We look for a crystal with a density of 4.080 g/cm³, allowing 0.060 g/cm³, among 11 crystals that contain rubidium. One candidate at a time is calculated with SCAN in VASP.

For all candidates the mean atomic mass is known beforehand. The table below gives it.

```json
[
  {"candidate": "RbPbBr3", "structure": "Pnma", "mean atomic mass (u)": 106.5},
  {"candidate": "RbBr", "structure": "rock salt", "mean atomic mass (u)": 82.7},
  {"candidate": "RbPbI2Br", "structure": "P4/mmm", "mean atomic mass (u)": 125.3},
  {"candidate": "Rb3ScCl6", "structure": "Fm-3m", "mean atomic mass (u)": 51.4},
  {"candidate": "Rb2TeCl6", "structure": "Fm-3m", "mean atomic mass (u)": 56.8},
  {"candidate": "RbMnSb", "structure": "P4/nmm", "mean atomic mass (u)": 87.4},
  {"candidate": "Cs3RbBr4", "structure": "Im-3m", "mean atomic mass (u)": 100.5},
  {"candidate": "RbPbBr3", "structure": "cubic perovskite", "mean atomic mass (u)": 106.5},
  {"candidate": "Rb2TeBr6", "structure": "Fm-3m", "mean atomic mass (u)": 86.4},
  {"candidate": "Rb2TeI6", "structure": "Fm-3m", "mean atomic mass (u)": 117.8},
  {"candidate": "RbO", "structure": "P6_3/mmc", "mean atomic mass (u)": 50.7}
]
```

To choose among the candidates, we use what earlier results for crystals that contain rubidium show: a higher mean atomic mass mostly comes with a higher density.

For RbBr, the first candidate, the calculated density is 3.357 g/cm³. That is too low, so the next candidate has a higher mean atomic mass: RbPbBr3 (Pnma), with 106.5 u. It gives 5.006 g/cm³. The last two points, on a straight line, reach the target at a mean atomic mass near 93.1 u. The nearest candidate still untried is RbMnSb (87.4 u), which gives 4.612 g/cm³. Because this is too high, we try Rb2TeBr6, which has a lower mean atomic mass (86.4 u), and obtain 4.088 g/cm³. The search ends with this crystal, after four runs.